To pin down the pressure at which Cu2ClF (P4/mmm) had a volume per atom of 12.34 Å³, within 0.05 Å³, a series of PBEsol runs was made in Quantum ESPRESSO. Only a fixed set of settings was available for the simulations: 0, 2, 4 and 8 GPa.

Starting at 0 GPa, the calculation returned 13.35 Å³. The value so far was too high. Since pressure lowers the volume per atom, the next run used 2 GPa, which gave 13.03 Å³. According to a linear estimate from the last two points, the target lay at about 6.3 GPa. The run at 8 GPa, the nearest setting, gave 12.34 Å³. With that, the target of 12.34 Å³ was met, and the search stopped.

The table that follows records all the runs in the order they took place.

```
pressure (GPa),volume per atom (Å³)
0,13.35
2,13.03
8,12.34
```